We look for the biaxial strain in the (100) plane that brings the density of Si2Ge3Sn2C (Cm) to 4.937 g/cm³ (tolerance 0.020 g/cm³), calculating with PET-OMat-S in UPET. Calculations can be done at -1.5, 0, +1.5 and +3 % and at no other setting.

We start at +3 % and get 4.726 g/cm³.
The value so far is too low. Since stretching a crystal usually lowers its density, the next setting to try is 0 %. It gives 4.935 g/cm³.
Close enough to the target of 4.937 g/cm³. The search ends after two runs.